At what pressure is the lattice parameter a of LiV4BiO12 (P-1) equal to 4.98 Å, within 0.01 Å? We answer with r2SCAN runs in VASP. Only the settings 0, 2.5, 5, 7.5 and 10 GPa can be used for runs.

Run 1, at 5 GPa, gives 4.95 Å. The value is too low. We know that pressure usually shortens the lattice parameters, so 0 GPa is the setting to try, and it yields 5.02 Å. The last two runs, joined by a straight line, meet the target at about 2.9 GPa. At 2.5 GPa, the nearest setting, the result is 4.98 Å. This lies within the tolerance, so the search ends after three runs.